Matching a wanted band gap among films that contain silver

Which of 12 films that contain silver has a band gap of 1.6 eV, within 0.1 eV? We calculate the band gap for one candidate at a time, with r2SCAN in the unnamed code.

The table lists the mean nearest-neighbour distance of each candidate as obtained in earlier calculations.

| candidate | crystal structure | film | mean nearest-neighbour distance (Å) |
|---|---|---|---|
| Sc5NiAg4(110) | P4/mmm | 4.6 Å | 2.6841 |
| InAg2BS4(100) | I-4 | 13.9 Å | 2.1365 |
| CsAg3S2(100) | C2/m | 14.6 Å | 2.6497 |
| Ag2SiSe3(100) | Cmc2_1 | 6.0 Å | 2.3687 |
| AlAgHg2S4(100) | I-42m | 11.5 Å | 2.3286 |
| CdAg2SiS4(100) | I-42m | 8.3 Å | 2.2447 |
| SrAgBiSe3(010) | P2_1/m | 6.3 Å | 2.7238 |
| ZrAg5(110) | P4/mmm | 8.3 Å | 2.8699 |
| Ag2Au(001) | – | 12 Å, Au at the surface | 2.8292 |
| Ag2HgSiTe4(100) | I-42m | 6.3 Å | 2.5713 |
| BaAgP(11-20) | P6_3/mmc | 4.4 Å | 2.6979 |
| Ga2AgAsSe2(100) | I-4m2 | 10.0 Å | 2.4473 |

Among films that contain silver, a larger mean nearest-neighbour distance has mostly gone with a smaller band gap in earlier results, and the choice follows this.

The first calculation, for Sc5NiAg4(110), gives 0.0 eV. This is too low, so next is a crystal with a smaller mean nearest-neighbour distance: InAg2BS4(100), with 2.1365 Å. It gives 1.6 eV. That matches the target of 1.6 eV, so this crystal is the one sought. The search ends after two runs.